**Crystals of space group P4/mmm that contain antimony: matching a target volume per atom**

Among 13 crystals of space group P4/mmm that contain antimony, one with a volume per atom of 32.9 Å³ is sought. The tolerance is 0.6 Å³. Candidates are calculated one after the other with r2SCAN in VASP. For all candidates, the mean atomic mass is known in advance. The values follow.

| candidate | mean atomic mass (u) |
|---|---|
| Ba4BiSb | 146.68 |
| Al2SbAs | 62.66 |
| Li6BiSb | 46.55 |
| SbSe3 | 89.67 |
| In2SbAs | 106.58 |
| PbSbNO2 | 74.99 |
| Pt6PbSb | 187.43 |
| Ga5Sb4P | 86.66 |
| LaYSb2 | 117.83 |
| GaInSb2 | 107.02 |
| SnSb | 120.23 |
| GaSb | 95.74 |
| Ca2MgSbN | 48.05 |

Earlier results cover crystals of space group P4/mmm that contain antimony. In them, a larger volume per atom usually accompanies a higher mean atomic mass. That trend guides which candidate comes next.

The first candidate is Ga5Sb4P. Its volume per atom comes out at 21.7 Å³.

This lies below the target. The search moves to a higher mean atomic mass. The candidate is Ba4BiSb (146.68 u), and it gives 44.4 Å³.

Drawn straight through the last two results, the line meets the target near 116.27 u in mean atomic mass. LaYSb2 comes nearest of the rest, at 117.83 u. The value is 32.7 Å³.

It matches the target of 32.9 Å³. The search stops after three runs.